**Matching a desired density within a set of crystals that contain strontium**

The question here is which of 12 crystals that contain strontium has a density of 5.53 g/cm³, within 0.06 g/cm³. The density is calculated with MACE-MPA-0+D3(BJ) in MACE, one candidate at a time.

For each candidate, the mean atomic mass is known in advance, as listed here.

| candidate | mean atomic mass (u) |
|---|---|
| SrSnO3 (Imma) | 50.9 |
| Sr2ZrGeO6 (Pmm2) | 43.5 |
| SrAgPO4 (Cmcm) | 41.5 |
| BaSrTi2O6 (Imm2) | 41.7 |
| Sr2ZrTiO6 (Amm2) | 41.0 |
| Sr3ZrTi2O9 (P-3m1) | 39.6 |
| SrCaOsH6 (F-43m) | 36.0 |
| Sr2ZnB2O6 (C2/m) | 32.6 |
| Sr2ZrPbO6 (Amm2) | 57.0 |
| SrMnO3 (P6_3/mmc) | 38.1 |
| Sr2HfTiO6 (P4/mmm) | 49.8 |
| Sr2ZrPdO6 (Fm-3m) | 46.9 |

Earlier results help here. Among crystals that contain strontium, those whose mean atomic mass is higher mostly have a density that is higher, and this guides the choice.

The search opens with SrCaOsH6, whose density is 5.35 g/cm³. Being below the target, this points to a higher mean atomic mass, so we try Sr3ZrTi2O9 at 39.6 u. It yields 5.13 g/cm³. Here the rule of thumb fails: Sr3ZrTi2O9 lies further from the target, which shows that the mean atomic mass is not the only factor. Since the result is too low, we move to Sr2ZrPdO6, whose mean atomic mass of 46.9 u is higher. Its result is 5.86 g/cm³. A linear estimate from the last two results suggests a mean atomic mass near 43.6 u. The closest remaining candidate is Sr2ZrGeO6, at 43.5 u, which yields 5.52 g/cm³. This is the crystal that was sought, so the search ends here.